**Selection of a crystal by density among crystals of three elements**

This section searches 8 crystals of three elements for a density of 4.157 g/cm³, within 0.100 g/cm³. Calculations are done individually with CP2K, using revPBE+D3(BJ). Known values of the mean atomic mass for all candidates are given in the following table.

<table>
<tr><th>candidate</th><th>structure</th><th>mean atomic mass (u)</th></tr>
<tr><td>SnSiO4</td><td>P2</td><td>35</td></tr>
<tr><td>HgZnTe2</td><td>P-4m2</td><td>130</td></tr>
<tr><td>Ga4Sb3P</td><td>P-43m</td><td>84</td></tr>
<tr><td>MgGeP2</td><td>I-42d</td><td>40</td></tr>
<tr><td>In2Ge2O7</td><td>Fd-3m</td><td>44</td></tr>
<tr><td>GaAlP2</td><td>Cm</td><td>40</td></tr>
<tr><td>RbNaO</td><td>P4/nmm</td><td>41</td></tr>
<tr><td>Na3BrCl2</td><td>P-6m2</td><td>37</td></tr>
</table>

Earlier results show that densities of crystals of three elements mostly rise with their mean atomic masses. The choice of candidates follows this. Starting with HgZnTe2, the result is 6.931 g/cm³. Since the value is above the target, Ga4Sb3P is chosen next for its lower mean atomic mass of 84 u. It yields 5.367 g/cm³. A linear estimate from the last two results gives a mean atomic mass of roughly 48 u. The closest remaining candidate is In2Ge2O7 (44 u), with a result of 6.785 g/cm³. The result for In2Ge2O7 does not follow the trend in mean atomic mass. The search is continued with this in mind. Since the value is above the target, SnSiO4 is chosen next for its lower mean atomic mass of 35 u. It yields 4.115 g/cm³. The result matches the target, which identifies this crystal as the one sought and ends the search.